**Finding the biaxial strain in the (0001) plane at which Al3AsP2 (P3m1) reaches a target density**

The question: at which biaxial strain in the (0001) plane does the density of Al3AsP2 (P3m1) reach 2.94 g/cm³, within 0.01 g/cm³? We answer it with PBEsol calculations in Quantum ESPRESSO. Only -3.6, -2.4, -1.2 and 0 % can be used as settings.

At −1.2 %, the first run gives 2.89 g/cm³. The current result is too low. We know that stretching a crystal usually lowers its density. So we move to −2.4 %. The result there is 2.94 g/cm³. This is within the tolerance. The search ends after two runs.